Tuning the density of LaNi2Si3 (P6/mmm) by means of the biaxial strain in the (0001) plane

Target: a density of 6.318 g/cm³ for LaNi2Si3 (P6/mmm), within 0.010 g/cm³. The setting varied is biaxial strain in the (0001) plane, and each run is carried out with PBEsol in VASP 6.6.1. The workflow supports runs at the following settings only: 0, +0.8, +1.6 and +2.4 %.

A first calculation at 0 % returns 6.378 g/cm³.

Because stretching a crystal usually lowers its density and the current value is too high, the workflow selects +0.8 % as the next setting. It returns 6.311 g/cm³. This meets the target of 6.318 g/cm³ within the tolerance, which concludes the search.